Which of these 13 crystals of space group P1 has a formation energy of −2.68 eV/atom, within 0.08 eV/atom? I calculated the formation energy one candidate at a time with PBE in CP2K.

The table lists the mean nearest-neighbour distance of each candidate, known from previous calculations.

```
candidate     mean nearest-neighbour distance (Å)
HfSn3TeSe2S5                               2.6179
CdSiGeSnO7                                 1.7781
Zn4Si2GeSnN8                               1.8589
CsSrCl3                                    3.0942
Li2AlGa2Ge                                 2.6439
SiGe2SnO8                                  1.7323
Ru2Os2GeSn3                                2.5893
AlGa2In3As6                                2.5401
Si2GeSn3O12                                1.7593
HfW3Se8                                    2.5465
SiO2                                       1.6280
SiGeSO3                                    1.7476
ZrSnTeS3                                   2.4872
```

Earlier results for crystals of space group P1 show that those with a larger mean nearest-neighbour distance mostly have a higher formation energy as well. That guides which candidate to try.

Starting with Li2AlGa2Ge, the calculated formation energy is −0.20 eV/atom. The result is above the target, so the next candidate should have a smaller mean nearest-neighbour distance. SiO2 has 1.6280 Å and comes out at −2.67 eV/atom. This result fits, so this crystal is the answer and the search ends.